### The minimum direct gap across crystals of two elements: a search for one value

We search 12 crystals of two elements for a minimum direct gap of 0.854 eV, within 0.200 eV, calculating one candidate at a time with PBE in GPAW 26.7.0. The structures come from an earlier relaxation with PBEsol. For each candidate, the table gives the known mean atomic mass.

```
candidate           mean atomic mass (u)
Nb2O5 (Cmmm)                          38
BN (wurtzite)                         12
Li2O (Pn-3m)                          10
Nb2O5 (P2/m)                          38
SiO2 (C2/m)                           20
IrAs2 (P2_1/c)                       114
AlP (zinc blende)                     29
GaP (zinc blende)                     50
AlAs (wurtzite)                       51
RuP2 (Pnnm)                           54
ZrO2 (rutile)                         41
GaSb (zinc blende)                    96
```

For crystals of two elements, earlier results link a higher mean atomic mass to a smaller minimum direct gap in most cases. We let this steer the search. First we calculate BN, which gives a minimum direct gap of 8.354 eV. Since the value lies above the target, we move to a higher mean atomic mass and take GaSb, at 96 u. It yields 0.146 eV. The value is too low. Next comes RuP2, whose mean atomic mass of 54 u is lower, and it gives 0.976 eV. This is the crystal we are looking for, so the search stops here.